### Finding the biaxial strain in the (0001) plane that gives ZnS (wurtzite) a chosen density

At which biaxial strain in the (0001) plane does the density of ZnS (wurtzite) reach 4.09 g/cm³, within 0.01 g/cm³? This section answers the question with PET-OMat-S calculations in UPET 0.3.1. You may choose only among -1.5, -1, -0.5 and 0 %, since no other settings can be run.

A first calculation at -0.5 % yields 4.03 g/cm³. At this point the value is too low. It is known that stretching a crystal usually lowers its density, so the search moves to -1 %. The result there is 4.06 g/cm³.

A straight line through the last two runs reaches the target at about -1.50 %. The nearest available setting is -1.5 %, which gives 4.09 g/cm³. With this result close enough to 4.09 g/cm³, the search ends after three runs.

Here is an overview of all the runs, given in the same order as they were made.

\begin{tabular}{lr}
\hline
strain (\%) & density (g/cm³) \\
\hline
-0.5 & 4.03 \\
-1 & 4.06 \\
-1.5 & 4.09 \\
\hline
\end{tabular}